Among 9 crystals of space group Cm, we want one whose density is 4.19 g/cm³, within 0.10 g/cm³. The density comes from SevenNet-0+D3(BJ) calculations in SevenNet 0.13.0, one crystal at a time.

We already know the mean atomic mass of all candidates. The table gives it.

```
candidate,mean atomic mass (u)
Ge4SN4O,39.46
ScAlIn2O6,39.76
Bi2Sb4Te7Se2,130.41
GaAlSb2,85.06
Bi4TeSe5,135.84
Hf3SeS5,86.08
GaIn4Sb3As2,104.41
Mo4Se5S3,72.90
ScB7N8,14.54
```

Earlier results for crystals of space group Cm show a pattern. Those with a higher mean atomic mass mostly have a higher density. This guides our choice.

For ScAlIn2O6, the first candidate, the density is 5.50 g/cm³. The result is too high. Next comes a crystal with a lower mean atomic mass. We take ScB7N8 (14.54 u) and get 2.59 g/cm³. The linear estimate for the mean atomic mass is about 28.41 u. No crystal left matches it exactly. Ge4SN4O comes closest with 39.46 u and gives 4.53 g/cm³. We made three runs toward the target of 4.19 g/cm³. None of them found the wanted crystal. By the search rule and these results, its mean atomic mass should be between 14.54 u and 39.46 u. There is no untried candidate in this range. The closest was Ge4SN4O, with 4.53 g/cm³.